The aim is to locate the thickness of a film with (110) faces for which AlAs (zinc blende) has an electron affinity of 4.57 eV, accurate to 0.02 eV, and CP2K 2026.2 calculations at the PBE+D3 level serve this purpose. The crystal structures used here had previously been relaxed with PBE. Because runs can be performed only at 6.1, 10.1, 14.2 and 18.2 Å, the discussion that follows is confined to these settings.

The search begins at 6.1 Å, where the result is 5.11 eV.

A value that is too high at the very end of the range leaves only the settings on one side to be tried, and the search accordingly moved to 14.2 Å, where the result was 4.51 eV.

With the target enclosed by the values at 6.1 Å and 14.2 Å, a run at the intermediate setting 10.1 Å follows, giving 4.57 eV.

This lies within the tolerance, and the search ended there.